Which biaxial strain in the (001) plane gives BaTiO3 (I4/m) a minimum direct gap of 2.65 eV? A deviation of up to 0.01 eV is accepted. The minimum direct gap is calculated with AM05 in SIESTA. r2SCAN was used for the relaxation that preceded these calculations. Only -2, -1, 0, +1 and +2 % are open to calculation.

The first setting tried is 0 %. It yields 2.76 eV. That is too high. One run does not show which way to go, so we try +2 %. This gives 2.90 eV. A linear estimate from the last two points gives about -1.6 %. We run the closest available setting, -2 %, and get 2.65 eV. Close enough to the target of 2.65 eV. The search ends after three runs.